The aim of this part of the work was to locate the share of Fe replaced by Ni for which the maximum atomic spin moment of Fe3Ge (P6_3/mmc) equals 2.519 μB within a tolerance of 0.004 μB. The calculations were carried out with MS0 in VASP 6.6.1. The structures entering the calculations were taken from an earlier relaxation with r2SCAN. Since runs are possible only at 0, 5.56, 8.33 and 16.67 %, the answer is restricted to these values.

The first calculation, at 16.67 %, gives 2.578 μB. With the first run at the edge of the range giving too high a value, the search could continue in one direction only, and the run at 5.56 % then gave 2.521 μB. This is close enough to the target of 2.519 μB to fall within the tolerance, which ended the search.